## Strain along [001] under uniaxial stress needed for a given mean nearest-neighbour distance in ZrHf3O8 (Amm2)

Which strain along [001] under uniaxial stress gives ZrHf3O8 (Amm2) a mean nearest-neighbour distance of 2.056 Å, within 0.001 Å? Runs with MACE-MPA-0 in MACE settle it. The search is limited to 0, +1, +2 and +3 %, as runs at other settings are not possible.

At 0 % the result is 2.064 Å. Starting at the extreme setting left a value that is too high. Every remaining setting lies on one side. The next run uses +2 % and gives 2.056 Å. At +2 % the result is 2.056 Å, which meets the target of 2.056 Å after two runs.